We look for the thickness of a film with (100) faces at which the electron affinity of Al2O3 (C2/m) reaches 2.743 eV within 0.010 eV, and answer this with PBEsol calculations in VASP 6.6.1. The available settings are 5.7, 11.5, 17.2 and 22.9 Å, and no others.

We start at 17.2 Å and obtain 2.524 eV.

The value is too low. With only one run we cannot tell the direction, so we try 5.7 Å as well and obtain 2.750 eV. This is close enough to the target of 2.743 eV, which ends the search after two runs.